Using GPAW 26.7.0 and PBEsol, the mean nearest-neighbour distance is calculated for candidates from a set of 10 crystals that contain chromium, one at a time, until a value within 0.03 Å of 2.78 Å is found. Candidates and their known mean atomic mass:

```
candidate,mean atomic mass (u)
KCrSbAsS7 (P1),46.6
NbCrC (P3m1),52.3
CrFe2Co2Ni7 (P-4m2),57.7
ZnCrTe2 (R-3m),93.1
TiCrCN (Pmmm),31.5
Na4CrSO8 (Amm2),21.7
Cr3Mo3Si2 (R32),62.5
CrAs (NiAs type),63.5
CrB4 (Pnnm),19.0
Zn2CrFe (P4/mmm),59.7
```

Selection rule, valid for crystals that contain chromium: a higher mean atomic mass mostly indicates a larger mean nearest-neighbour distance, according to earlier results.

Run 1, Zn2CrFe: 2.54 Å. Below target. Selecting a higher mean atomic mass: CrAs, mean atomic mass 63.5 u, result 2.49 Å. CrAs moves the result in the wrong direction. The rule based on mean atomic mass does not hold in this case, and the search is continued. To raise the result, ZnCrTe2 is chosen, whose mean atomic mass is higher (93.1 u). Its value is 2.78 Å. This crystal is the one sought, and the search ends.